The biaxial strain in the (001) plane that gives CrFeI4 (Cmmm) a chosen volume per atom

At which biaxial strain in the (001) plane does the volume per atom of CrFeI4 (Cmmm) reach 29.5 Å³? A deviation of 0.1 Å³ is allowed. The runs use PBEsol in VASP. The settings at which a calculation may be performed are restricted to -2, -1, 0, +1 and +2 %.

The first result is 29.1 Å³. It comes from the run at 0 %. So far the result was too low. It is known that stretching a crystal usually gives it more volume. That pointed to +2 % as the next setting. The run gave 29.8 Å³. Draw a straight line through the last two results. It meets the target near +1.1 %. The closest setting is +1 %, which gives 29.5 Å³. The target is met within the tolerance. That ends the search after three runs.